The aim is to find, among 16 crystals of three elements, one with a shear modulus of 92.55 GPa, within 7.00 GPa. Candidates are calculated one after another with GFN1-xTB in tblite 0.8.0.

For each candidate, the mean nearest-neighbour distance is already known from previous calculations. The table lists these values.

```
candidate  structure  mean nearest-neighbour distance (Å)
ZrTi4N5         R-3m                                 2.09
Si3Ge4Sn3         Cm                                 2.51
Al6AsP5           R3                                 2.40
Ga2In3P5        Imm2                                 2.47
Al2In3P5        Imm2                                 2.43
Si5Ge2Sn        Amm2                                 2.45
B8P3N5            Cm                                 1.67
Si2PbN4       P2_1/m                                 1.79
TaSi5C6         P31m                                 1.95
Ti4CN3          C2/m                                 2.09
Al8As5P3          P2                                 2.39
Cu3BrCl2        Immm                                 2.54
Si4GeSn        I-4m2                                 2.45
Ga4InAs5        Imm2                                 2.48
In3As2P         Pmm2                                 2.60
B6AsN5            Cm                                 1.61
```

In crystals of three elements, as earlier results show, the shear modulus mostly falls as the mean nearest-neighbour distance rises: a larger mean nearest-neighbour distance goes with a lower shear modulus. This guides the search. For a start, Si2PbN4 is taken. Its shear modulus is 44.14 GPa. That is too low, so the next candidate has a smaller mean nearest-neighbour distance: B6AsN5, with 1.61 Å. It gives 238.48 GPa. The last two results, on a straight line, point to a mean nearest-neighbour distance of about 1.75 Å. Among those left, B8P3N5 is closest with 1.67 Å. Its result is 211.20 GPa. Given the rule of the search and the results of three runs, the wanted mean nearest-neighbour distance should be between 1.67 Å and 1.79 Å. No candidate that has not yet been tried has a value in that span, so the search ends without a match. The best result was 44.14 GPa, for Si2PbN4.